The task: find the biaxial strain in the (0001) plane at which ScTiAlBiO6 (R3) has an in-plane stress of 1.6 GPa, within 0.3 GPa. We use CHGNet 0.3.0 in the chgnet package for each run. Only a fixed set of settings can be run: -1.6, -0.8, +0.8 and +1.6 %.

Our first setting is -0.8 %. It gives -1.7 GPa.

With the value too low, we look to what we know: more stretching needs more tensile stress. This points to +0.8 %, which gives 1.6 GPa.

This is close enough to the target of 1.6 GPa, and we stop after two runs.